**Picking from films that contain nitrogen by ionisation energy**

Candidates are 15 films that contain nitrogen. Want ionisation energy at 5.1 eV, within 0.2 eV. LDA in VASP 6.6.1, one at a time. Earlier calculations give the band gap of each candidate. They are listed below.

| candidate | crystal structure | film | band gap (eV) |
|---|---|---|---|
| Zr2SN2(11-20) | P6_3/mmc | 5.4 Å | 1.34 |
| SiGeSnN4(010) | P2_1/m | 6.2 Å | 0.69 |
| TaNO(001) | P2_1/c | 10.1 Å | 1.70 |
| GaInAsN(11-20) | R3m | 7.4 Å | 0.53 |
| B6AsP2N3(10-10) | P31m | 13.0 Å | 0.16 |
| BN(11-20) | wurtzite | 7.7 Å | 3.82 |
| LuScAl2N4(110) | – | 8 Å, Lu at the surface | 0.68 |
| MgSnN2(11-20) | R3m | 10.1 Å | 0.17 |
| Si2N2O(110) | – | 14 Å, N at the surface | 3.70 |
| SrHfN2(11-20) | R-3m | 9.9 Å | 0.68 |
| Sc2InN3(11-20) | P3m1 | 3.4 Å | 1.43 |
| YN(001) | rock salt | 7.2 Å | 0.15 |
| Si6AsN5O3(110) | – | 14 Å, As at the surface | 0.86 |
| Si15As2N18(0001) | – | 7 Å, As at the surface | 1.17 |
| GaN(110) | – | 8 Å, Ga at the surface | 1.60 |

We pick using a trend seen before in films that contain nitrogen. Those with a larger band gap mostly have a higher ionisation energy. The trend is not assumed beyond films that contain nitrogen.

Run 1 is TaNO(001). Its ionisation energy comes out at 7.2 eV. Too high. Next comes YN(001), whose band gap is smaller at 0.15 eV. Its result is 3.4 eV. Linear estimate: band gap near 0.84 eV. Nearest remaining candidate is Si6AsN5O3(110), at 0.86 eV. Got 5.7 eV. The value is too high. With a smaller band gap of 0.53 eV, GaInAsN(11-20) is next and gives 5.2 eV. This crystal is the one we wanted. Search done after four runs.